This section looks for the biaxial strain in the (0001) plane at which the mean nearest-neighbour distance of Si5Sn (P3m1) comes to 2.3869 Å (to within 0.0005 Å). The calculations use PET-MAD-S 1.6 in UPET. Runs are possible at -1, -0.5, 0, +0.5 and +1 % and at no other settings.

The first run, at 0 %, gives 2.3895 Å. So far the result is too high. Given that stretching a crystal usually moves its atoms apart, the setting on the side indicated is −1 %, and it yields 2.3843 Å. The last two points, joined by a straight line, reach the target at about −0.50 %. The closest available setting, −0.5 %, gives 2.3869 Å. This is within the tolerance of the target, and the search is complete.

The table below lists every run described above, in the order in which it was carried out.

| strain (%) | mean nearest-neighbour distance (Å) |
|---|---|
| 0 | 2.3895 |
| −1 | 2.3843 |
| −0.5 | 2.3869 |